Matching a required ionisation energy among films that contain lithium

Goal: an ionisation energy of 7.52 eV, within 0.20 eV, among 10 films that contain lithium. Candidates are run singly with LDA in SIESTA.

The mean nearest-neighbour distance of each candidate is known from earlier calculations and is listed below.

```
candidate       crystal structure                     film  mean nearest-neighbour distance (Å)
Li3Ag2F5(001)                   –  10 Å, Ag at the surface                                2.011
LiGaO2(010)                Pna2_1                    9.6 Å                                1.832
Na2Li3F5(001)                   –  10 Å, Na at the surface                                1.969
Li2S(11-20)              P6_3/mmc                    5.8 Å                                2.299
LiBiO3(11-20)                R-3c                   10.8 Å                                1.952
Na3Li2Cl5(001)                  –  14 Å, Li at the surface                                2.567
Li2TiF6(001)             P4_2/mnm                    4.5 Å                                1.863
Na2LiBi(10-10)                  –   9 Å, Li at the surface                                2.851
LiF(001)                        –  10 Å, Li at the surface                                1.944
RbLiO(11-20)             P6_3/mmc                    5.1 Å                                2.097
```

Earlier results for films that contain lithium mostly pair a larger mean nearest-neighbour distance with a lower ionisation energy. The next candidate is chosen on that basis.

Starting with Li2TiF6(001), the calculated ionisation energy is 8.41 eV.

The value is too high. Li3Ag2F5(001), whose mean nearest-neighbour distance is larger at 2.011 Å, gives 4.96 eV.

A straight line through the last two results puts the target at a mean nearest-neighbour distance of about 1.901 Å. Closest among those left is LiF(001) (1.944 Å), which gives 8.03 eV.

Estimating linearly, the target corresponds to a mean nearest-neighbour distance of about 1.955 Å. LiBiO3(11-20), at 1.952 Å, is run next and gives 7.52 eV.

With this result inside the tolerance, this crystal is the answer. The search ends.